We calculate the lattice parameter a of 8 crystals of space group P-62m that contain nitrogen one by one with PBE in SIESTA until one reaches 7.469 Å within 0.100 Å. For all candidates, the mean atomic mass is known in advance, as the following table shows.

```
candidate  mean atomic mass (u)
NbN                          53
Lu3Te3N                     132
Ta2NbN3                      83
Y3Te3N                       95
NbV2N3                       39
Sc3Te3N                      76
VN                           32
TaN                          97
```

Earlier results for crystals of space group P-62m that contain nitrogen show that those with a higher mean atomic mass mostly have a larger lattice parameter a. This guides the choice of candidates.

Our first calculation, for Ta2NbN3, gives a lattice parameter a of 5.239 Å. The result is too low. A higher mean atomic mass points to Lu3Te3N, with 132 u, and the calculation gives 7.439 Å. With this value within the tolerance, the search has found its crystal after two runs.